In search of the right biaxial strain in the (100) plane: the volume per atom of TaNbP2 (Imm2)

Calculations with PBE, performed in CP2K, are used to locate the biaxial strain in the (100) plane at which TaNbP2 (Imm2) has a volume per atom of 16.165 Å³, within 0.030 Å³. Within this study, a crystal can be computed at 0, +1, +2 and +3 % only.

A first calculation at 0 % yields 15.965 Å³. It is well established that stretching a crystal usually gives it more volume. As the current result was too low, the setting +2 % was the sensible next choice, and it returned 16.343 Å³. A linear estimate from the two most recent results points to roughly +1.1 %. The closest setting that can be used is +1 %, and it yields 16.153 Å³. The value is acceptably close to 16.165 Å³, and no further runs are required.